### Which of the crystals that contain nitrogen meets the minimum direct gap target

The question is which of 11 crystals that contain nitrogen reaches a minimum direct gap of 1.36 eV, within 0.20 eV. Candidates are calculated one after another using r2SCAN in VASP 6.6.1. Relaxation was done separately, with PBE, ahead of these calculations. Each candidate is listed with its mean atomic mass, which is already known.

```
candidate        mean atomic mass (u)
TaNbN2 (C2)                     75.47
Sc2AlN3 (C2/m)                  26.49
HfSn2N4 (Pm)                    67.42
LiPN2 (I-42d)                   16.48
LuYGaN3 (Imm2)                  62.60
AlInBN3 (P3m1)                  32.44
Ge3Sn3N8 (P-6)                  49.01
Sc5In3N8 (Pmm2)                 42.58
ScAlInN3 (Imm2)                 38.13
ScGaInN3 (I4mm)                 45.25
BN (wurtzite)                   12.41
```

Earlier results for crystals that contain nitrogen show that those with a higher mean atomic mass mostly have a smaller minimum direct gap. This guides the choice. ScGaInN3 is calculated first and gives 1.02 eV. That is below the target, so the next candidate should have a lower mean atomic mass: Sc5In3N8, whose mean atomic mass is 42.58 u. It gives 1.39 eV. Close enough to 1.36 eV, so this crystal is the one looked for.